This search addresses the biaxial strain in the (001) plane at which ZrHf3O8 (P-42m) attains an effective electron mass of 0.955 mₑ (tolerance 0.007 mₑ), using VASP at the r2SCAN level. Only the settings -2.25, -1.5, -0.75 and 0 % were accessible to the calculations.

The first run, at 0 %, gives 0.921 mₑ. The value from the first run at an extreme setting was found to be too low, which left settings on one side only. -1.5 % was taken next and gave 0.988 mₑ.

From a straight line through the two most recent results, the target is expected at about -0.76 %. At -0.75 %, the nearest available setting, 0.951 mₑ is obtained. This result is within the tolerance, so the search was concluded.